At which share of Si replaced by Ga does the lattice parameter a of SiGe (zinc blende) come to 5.588 Å, within 0.001 Å? This was answered with MACE-MPA-0 calculations in MACE. Runs were possible only at 0, 3.7, 6.25 and 12.5 %.

A first calculation at 0 % returned 5.579 Å. Run 1, at the end of the range, fell short of the target. The search therefore continued on the one remaining side with 6.25 %, which gave 5.588 Å. As this lay within the tolerance, the search stopped here, having used two runs.